We determine, with PBEsol calculations in Quantum ESPRESSO, the strain along [11-20] under uniaxial stress that brings the static permittivity of La2O3 (P-3m1) to 25.54 within 0.05. The available settings are limited to -2, -1, 0, +1 and +2 %.

At 0 %, the first run yields 25.97. Being above the target, this result alone does not show which way to move. A run at -1 % gives 25.75.

Drawing a straight line through the last two results gives about -2.0 % for the target. We use -2 %, the nearest available setting, and obtain 25.57. This meets the target of 25.54 within the tolerance, and no further runs are needed.

All runs from this section are summarized below in chronological order.

| strain (%) | static relative permittivity |
|---|---|
| 0 | 25.97 |
| -1 | 25.75 |
| -2 | 25.57 |